# Finding the biaxial strain in the (0001) plane that gives Si4SnC5 (P3m1) its target band gap

At which biaxial strain in the (0001) plane does the band gap of Si4SnC5 (P3m1) hit 1.380 eV, within 0.010 eV? We find out by running G0W0@PBE calculations in VASP. We did not relax the structures in this step. That had already been done with PBEsol. The choice is restricted to the settings we can actually run, which are -0.8, 0, +0.8 and +1.6 %.

At 0 %, the first result is 1.296 eV. Too low so far. One run is not enough to know which way to go, so a second one at -0.8 % follows, giving 1.200 eV.

A linear estimate from the last two points puts the target near +0.70 %, so we run the closest setting, +0.8 %, and get 1.375 eV. That is inside the tolerance, so the search stops here after three runs.